Solving for pressure: the volume per atom of Ga6In2Te3Se5 (P3m1)

The task: find the pressure at which Ga6In2Te3Se5 (P3m1) has a volume per atom of 27.46 Å³, to within 0.08 Å³. We compute with r2SCAN+D3(BJ) in VASP 6.6.1. Runs are possible at 0, 0.5, 1 and 2 GPa, and at no other setting.

We start at 0 GPa and obtain 27.95 Å³. The current result is too high. We use the fact that pressure lowers the volume per atom and choose 0.5 GPa as the next setting. This run gives 27.43 Å³. That is close enough to the target 27.46 Å³, and the search ends. It takes two runs in total.